## Finding the pressure at which LiBr (rock salt) reaches a target band gap

The aim of this numerical experiment is to find the pressure at which the band gap of LiBr (rock salt) reaches 5.041 eV, within 0.010 eV, using PBE calculations in CP2K 2026.2. The setup permits computations at 0, 0.5, 1 and 1.5 GPa, and no further settings are included in the series.

The search opens with a run at 0 GPa, which gives 4.806 eV.

With the first run placed at the outermost setting and its result below the target, every remaining candidate lies on one side. The next step is 1 GPa, and it gives 4.962 eV.

Fitting a straight line to the last two results suggests a setting of about 1.51 GPa. The run at 1.5 GPa, which is closest to this estimate, gives 5.035 eV.

Since this falls inside the tolerance, the search ends, after three runs in total.